A search over the pressure for a desired lattice parameter c in CrMoCN (P-6m2)

For CrMoCN (P-6m2), the pressure is to be found at which the lattice parameter c equals 10.848 Å within 0.003 Å. To this end, a series of calculations is performed in UPET with PET-MAD-S 1.6. Runs were possible at 0, 2, 4 and 8 GPa only, and the discussion below is confined to these settings.

At 0 GPa, the initial calculation yields a value of 10.882 Å. At 4 GPa, the calculation gives 10.847 Å. This setting was selected because the preceding value was too high and because pressure usually shortens the lattice parameters. At 4 GPa, the calculation gives 10.847 Å, which satisfies the target of 10.848 Å. In total, two runs were required.